The aim is to find the biaxial strain in the (111) plane that gives BP (zinc blende) a density of 3.082 g/cm³, to within 0.009 g/cm³. Runs with GFN1-xTB in tblite settle the question. Runs are available only at the following settings: -3.6, -2.4, -1.2 and 0 %.

The first calculation is done at 0 % and comes out at 2.899 g/cm³. The value so far is too low. Since stretching a crystal usually lowers its density, the next setting to try is −2.4 %, and it gives 3.019 g/cm³.

The last two runs, joined by a straight line, give an estimate of about −3.7 %. The next run therefore goes to −3.6 %, the nearest available setting, giving 3.081 g/cm³. That is within the tolerance, so the search ends here.

Here is the full list of runs, kept in the order in which they were made.

| strain (%) | density (g/cm³) |
|---|---|
| 0 | 2.899 |
| −2.4 | 3.019 |
| −3.6 | 3.081 |